## Solution: choosing one of the crystals with the rock-salt structure by its volume per atom

The task is to pick from 11 crystals with the rock-salt structure one whose volume per atom is 15.495 Å³, to within 1.000 Å³. I run PET-MAD-S 1.6+D3(BJ) calculations in UPET for one candidate after another.

For every candidate the mean atomic mass is known beforehand:

\begin{tabular}{lr}
\hline
candidate & mean atomic mass (u) \\
\hline
CaO & 28.04 \\
LiH & 3.97 \\
ZnS & 48.72 \\
LiI & 66.92 \\
AgBr & 93.89 \\
NaF & 20.99 \\
ScN & 29.48 \\
NaH & 12.00 \\
GaN & 41.87 \\
BaTe & 132.47 \\
CsI & 129.91 \\
\hline
\end{tabular}

Among crystals with the rock-salt structure, a higher mean atomic mass has mostly gone with a larger volume per atom in earlier results, and this guides my choice.

I start with BaTe, whose volume per atom comes out as 42.858 Å³.

The result is above the target. Next I try ZnS, whose mean atomic mass is lower (48.72 u), and obtain 15.910 Å³.

This crystal meets the requirement, and the search ends.